Candidate by candidate, PBE calculations in the unnamed code test 13 crystals of space group Fm-3m that contain boron for a density within 0.10 g/cm³ of 3.94 g/cm³. For each candidate, the table lists the mean atomic mass, which is known beforehand.

| candidate | mean atomic mass (u) |
|---|---|
| WB12 | 24 |
| B6N | 11 |
| PdB3 | 35 |
| Mg3B | 21 |
| Sr2AlBO6 | 31 |
| CaB3 | 18 |
| Ba7B | 122 |
| Si3B4 | 18 |
| ZnBH6 | 10 |
| PdB6 | 24 |
| B | 11 |
| Sr2SnB6 | 40 |
| B12Bi | 26 |

For crystals of space group Fm-3m that contain boron, earlier results link the two properties: where the mean atomic mass is higher, the density is mostly higher too. That pattern steers the search.

First up is Si3B4, yielding 2.50 g/cm³. To raise the value, we try PdB3, with a mean atomic mass of 35 u, which is higher. It returns 6.41 g/cm³. Too high. We turn to Mg3B, whose mean atomic mass is lower at 21 u, and obtain 2.08 g/cm³. A linear estimate from the last two results points to a mean atomic mass near 27 u. The closest candidate left is B12Bi, at 26 u, which yields 5.11 g/cm³. To bring the value down, we try WB12, with a mean atomic mass of 24 u, which is lower. It returns 3.90 g/cm³. This crystal fits the target, and the search finishes after five runs.